The aim is to identify, among 14 films that contain sulfur, one with an electron affinity of 3.67 eV within 0.10 eV, and to this end the candidates are calculated one at a time with PBE0@PBE in GPAW. Before these calculations were carried out, the crystal structures had been relaxed with a different method, r2SCAN.

The table below gives the band gap of the candidates, taken from earlier calculations.

| candidate | crystal structure | film | band gap (eV) |
|---|---|---|---|
| KHgS(001) | C2/m | 7.1 Å | 2.45 |
| Cd2HgS3(11-20) | P3m1 | 8.3 Å | 2.86 |
| Ag3PS4(100) | Pmn2_1 | 3.8 Å | 3.48 |
| CsCSN(100) | Pnma | 7.9 Å | 5.76 |
| LaSO(110) | Cmce | 10.9 Å | 3.63 |
| MgCdSeS(11-20) | P3m1 | 12.5 Å | 3.44 |
| Cd4PbS5(010) | C2/m | 7.8 Å | 2.29 |
| Ga2SeS(100) | Pmn2_1 | 9.3 Å | 2.52 |
| Zn5SeS4(100) | Imm2 | 5.7 Å | 4.10 |
| KBiS2(11-20) | R-3m | 8.2 Å | 3.42 |
| PbSbS2Br(100) | C2/m | 6.8 Å | 1.87 |
| KInS2(11-20) | R-3m | 7.9 Å | 4.11 |
| Cd2HgTe2S(010) | Imm2 | 6.7 Å | 2.40 |
| La2SO2(10-11) | P-3m1 | 9.3 Å | 5.00 |

Among films that contain sulfur, a larger band gap has mostly gone together with a smaller electron affinity in earlier results, which provides a guide for the search.

For the first candidate, CsCSN(100), the result is 0.79 eV. The result lies below the target, so the next candidate should have a smaller band gap. This is MgCdSeS(11-20), whose band gap is 3.44 eV, and it yields 3.42 eV. A linear estimate from the two latest results gives a band gap of about 3.22 eV for the target, and KBiS2(11-20), which at 3.42 eV comes nearest among the remaining crystals, gives 1.82 eV. Contrary to what the rule of thumb suggests, the value for KBiS2(11-20) lies further from the target, and the band gap clearly does not account for everything. The search proceeds nonetheless. With the value too low, the next choice is PbSbS2Br(100), which has a smaller band gap of 1.87 eV and gives 4.22 eV. The last two results, joined by a straight line, point to a band gap of about 2.23 eV. The search therefore continues with Cd4PbS5(010), whose band gap of 2.29 eV is the closest among those left, and obtains 3.59 eV. Cd4PbS5(010) meets the target with 3.59 eV, and the search ends after five runs.